For LiCl (wurtzite), the pressure that brings the lattice parameter c to 5.9820 Å within 0.0100 Å was sought through calculations with PBE in VASP 6.6.1. Results can be obtained at 0, 1, 2, 3 and 4 GPa, and at no other settings.

At 0 GPa, the first calculation yielded 6.2780 Å. Because pressure usually shortens the lattice parameters, a value that is too high indicates on which side the next setting should lie. Accordingly, 2 GPa was tried, with a result of 6.1198 Å. A straight line through the last two runs reaches the target at about 3.7 GPa. The nearest available setting, 4 GPa, gave 5.9888 Å. As this falls within the tolerance, no further settings were examined.